## Pressure and the volume per atom of CrMoO6 (P4/mmm)

Calculations with PBEsol in VASP show at which pressure the volume per atom of CrMoO6 (P4/mmm) comes to 12.412 Å³, within 0.030 Å³. Only the settings 0, 2.5, 5 and 7.5 GPa are available for runs.

First, a run at 0 GPa. It gives 12.635 Å³. A value that is too high calls for a change of setting. Since pressure lowers the volume per atom, the change went toward 2.5 GPa. This gave 12.492 Å³.

A straight line through the last two runs reaches the target at about 3.9 GPa. The nearest available setting is 5 GPa. It gives 12.354 Å³. No setting meets the target of 12.412 Å³. It falls between the results for 2.5 GPa and 5 GPa, which are neighbours. Both miss the tolerance. 5 GPa comes closest, at 12.354 Å³. Linear interpolation places the target near 3.9 GPa.